Goal of this search: an electron affinity of 2.9 eV for SiGe2Sn (Pmn2_1), with a tolerance of 0.1 eV. The setting varied is thickness of a hydrogen-capped film with (100) faces. Calculations use r2SCAN in the unnamed code. Only a limited set of settings is available. It consists of 4.1, 6.2, 8.2 and 10.3 Å.

At 8.2 Å, the first run gives 3.3 eV. Above target. To learn which way to move, a second run is made at 4.1 Å. It gives 2.9 eV. This is within the tolerance. The search ends.